We want the mean nearest-neighbour distance of NaYS2 (R-3m) to be 2.9278 Å, within 0.0060 Å, and vary the share of S replaced by Se to get there. The calculations use SevenNet-0 in SevenNet 0.13.0. Possible runs are restricted to the settings 0, 33.3, 50, 83.3 and 100 %.

The first run, at 50 %, gives 2.8294 Å.

That is lower than wanted, but from one run the direction is unclear. A run at 100 % gives 2.9274 Å.

That is close enough to the target 2.9278 Å, and the search ends after two runs.